## Volume per atom across crystals of space group C2/m: a search for a target value

We search among 9 crystals of space group C2/m for one with a volume per atom of 13.08 Å³ within 0.50 Å³, computing one candidate at a time with AM05 in VASP 6.6.1.

The following table gives the known mean atomic mass of each candidate:

```
candidate  mean atomic mass (u)
Ge3SnTe4                  105.9
Sr2HfSnO6                  56.8
HfWN2                      97.6
Ba2TaBiO6                  76.1
Nb2O5                      38.0
Al2NiS4                    34.4
SnPb3Te4                  156.3
Ge3SnSe4                   81.6
CdPbS2                     95.9
```

Earlier results indicate that, among crystals of space group C2/m, the volume per atom is mostly larger when the mean atomic mass is higher. We let this guide the search.

1. Candidate one is CdPbS2, which yields 22.85 Å³.
2. The result lies above the target. We move to a lower mean atomic mass and choose Sr2HfSnO6 (56.8 u), which yields 13.42 Å³.

With its value inside the tolerance around the target of 13.08 Å³, this crystal completes the search after two runs.